**Searching among sheets that contain selenium for a given electron affinity**

The task is to find which of 8 sheets that contain selenium has an electron affinity of 5.55 eV, within 0.05 eV. The electron affinity is calculated with revTPSS in VASP 6.6.1, one candidate at a time. All crystal structures were first relaxed with a different method, namely PBE+D3(BJ), and then used in these calculations. We begin from the band gap of the candidates, available from earlier calculations and listed below.

| candidate | form | band gap (eV) |
|---|---|---|
| Zr2Se3S | single layer | 0.48 |
| WSe2 | 2 layers | 1.28 |
| GeSn2Se6 | 3 layers | 0.34 |
| InSe | 3 layers | 0.97 |
| HfSe2 | single layer | 0.56 |
| Ga3In3Te2Se4 | single layer | 1.60 |
| WMoSe4 | 2 layers | 1.14 |
| MoSe2 | 2 layers | 1.10 |

For sheets that contain selenium, previous results indicate that the band gap and the electron affinity tend to move in opposite directions, those with a larger band gap mostly having a smaller electron affinity. We use this to pick candidates.

1. The first candidate is Ga3In3Te2Se4, whose electron affinity comes out as 3.98 eV.
2. Since the value is too low, the next candidate is HfSe2, with a smaller band gap of 0.56 eV. Its result is 5.02 eV.
3. This is too low, so the next candidate should have a smaller band gap: GeSn2Se6, with a band gap of 0.34 eV. It gives 5.53 eV.

This crystal satisfies the search, which ends here after three runs.